Among 12 films with (10-10) faces, we look for an electron affinity of 4.13 eV. A deviation of up to 0.05 eV is accepted. Candidates are calculated one by one with LDA, using CP2K. These calculations start from structures relaxed with PBEsol. From earlier calculations, the band gap of each candidate is known:

<table>
<tr><th>candidate</th><th>crystal structure</th><th>film</th><th>band gap (eV)</th></tr>
<tr><td>SnC(10-10)</td><td>wurtzite</td><td>9.2 Å, H-capped</td><td>2.28</td></tr>
<tr><td>ZnS(10-10)</td><td>P6_3mc</td><td>7.7 Å</td><td>0.84</td></tr>
<tr><td>AlInO3(10-10)</td><td>P6_3/mmc</td><td>8.5 Å</td><td>1.28</td></tr>
<tr><td>In6PN5(10-10)</td><td>P31m</td><td>10.9 Å</td><td>0.41</td></tr>
<tr><td>GaAs(10-10)</td><td>wurtzite</td><td>3.5 Å</td><td>1.66</td></tr>
<tr><td>Pb3Te2Se(10-10)</td><td>P-3m1</td><td>11.6 Å</td><td>0.33</td></tr>
<tr><td>AlInCu2O4(10-10)</td><td>P-3m1</td><td>13.3 Å</td><td>0.33</td></tr>
<tr><td>GaSb(10-10)</td><td>wurtzite</td><td>11.2 Å</td><td>0.37</td></tr>
<tr><td>Zn2SeS(10-10)</td><td>P6_3mc</td><td>13.4 Å</td><td>1.46</td></tr>
<tr><td>GaN(10-10)</td><td>–</td><td>8 Å, Ga at the surface</td><td>1.64</td></tr>
<tr><td>ScAl2InO6(10-10)</td><td>P-3m1</td><td>11.2 Å</td><td>1.81</td></tr>
<tr><td>Ga2InN3(10-10)</td><td>–</td><td>8 Å, In at the surface</td><td>0.31</td></tr>
</table>

We use a trend from earlier results. In films with (10-10) faces, the electron affinity is mostly smaller when the band gap is larger.

1. We start with SnC(10-10). The result is 2.21 eV.
2. Too low. We move to a smaller band gap and pick GaSb(10-10), whose band gap is 0.37 eV. This gives 4.24 eV.
3. From a straight line through the two most recent points, a band gap of about 0.47 eV is expected to meet the target. Among those left, In6PN5(10-10) (0.41 eV) is nearest, and its result is 4.96 eV.
4. For In6PN5(10-10), the value moved the wrong way. The band gap alone does not decide the result. We continue. Since the result is too high, we choose a crystal with a larger band gap. This is Zn2SeS(10-10), at 1.46 eV. Its result is 4.12 eV.

That matches the target. The search stops here.